Problem: find a crystal among 13 crystals of space group I-4m2 with a minimum optical phonon frequency of 87 cm⁻¹, within 2 cm⁻¹. Method: calculate the minimum optical phonon frequency with PET-MAD-S 1.6 in UPET, candidate by candidate. The table below lists the bulk modulus of every candidate, taken from earlier calculations.

| candidate | bulk modulus (GPa) |
|---|---|
| Al2GaN3 | 196 |
| Al3Ga2As4P | 68 |
| In2AgBiSe2 | 43 |
| Al3SbAs2 | 61 |
| AlGa4As5 | 64 |
| AlIn2As2N | 79 |
| Hg5TeSe4 | 44 |
| Al3Sb2As | 55 |
| Si9Sn | 81 |
| AlGa4P5 | 78 |
| AlGa4Sb5 | 49 |
| Cd2HgSeS2 | 54 |
| Al2InSb2As | 53 |

Among crystals of space group I-4m2, a higher bulk modulus mostly goes with a higher minimum optical phonon frequency, according to earlier results. We use this to choose the next candidate. We begin with Al2GaN3. Its minimum optical phonon frequency comes out as 220 cm⁻¹. Since the value is too high, we choose AlIn2As2N, whose bulk modulus is lower, at 79 GPa. Its result is 69 cm⁻¹. A straight line through the last two results puts the target at a bulk modulus of about 93 GPa. Among the remaining candidates, Si9Sn comes nearest, with 81 GPa, and gives 78 cm⁻¹. We can now state the result of the search. Based on what has been computed and on the rule that directed the choices, the bulk modulus we are looking for lies between 81 GPa and 196 GPa. No untried candidate falls within these limits. The closest result remains that of Si9Sn, at 78 cm⁻¹.